We search 13 crystals of space group R3 for one with a maximum zone-centre phonon frequency without LO shift of 419.97 cm⁻¹. A deviation of up to 20.00 cm⁻¹ is accepted. Each candidate is calculated in turn with PBEsol in Quantum ESPRESSO 7.5. We already have the mean nearest-neighbour distance of each candidate from earlier calculations. The values are as follows.

| candidate | mean nearest-neighbour distance (Å) |
|---|---|
| CsHgAs3O6 | 1.92 |
| MgZnSn2O6 | 2.04 |
| ScAl2InSe6 | 2.57 |
| Hf3Ge3N8 | 1.89 |
| Hf3Si3N8 | 1.80 |
| LiHgAs3O6 | 1.83 |
| Co3IrSi4 | 2.32 |
| Hf3Sn3N8 | 2.04 |
| NaHgAs3O6 | 1.86 |
| Y3AlO6 | 2.03 |
| MgZn2O3 | 1.97 |
| KLiTa2O6 | 2.01 |
| Co3PtSi4 | 2.34 |

We use a rule from earlier results for crystals of space group R3. In these crystals, the maximum zone-centre phonon frequency without LO shift mostly falls as the mean nearest-neighbour distance rises. So a larger mean nearest-neighbour distance points to a lower maximum zone-centre phonon frequency without LO shift.

We start with MgZnSn2O6. The calculation gives 612.22 cm⁻¹.

The value lies above the target. So the next candidate should have a larger mean nearest-neighbour distance. We take Co3IrSi4, whose mean nearest-neighbour distance is 2.32 Å. The result is 433.94 cm⁻¹.

This value is close enough to 419.97 cm⁻¹. The search is complete after two runs.